Question: at which pressure does the mean nearest-neighbour distance of Mg2SeS (P3m1) reach 2.47 Å, within 0.01 Å? Calculations with PBE in Quantum ESPRESSO 7.5 are used to find out. Calculations are limited to 0, 2, 4 and 6 GPa.

At 4 GPa the result is 2.44 Å. So far the value is too low. Known from physics: pressure usually brings the atoms closer together. Next run uses 2 GPa and gives 2.47 Å. Close enough to 2.47 Å. Stopped after two runs.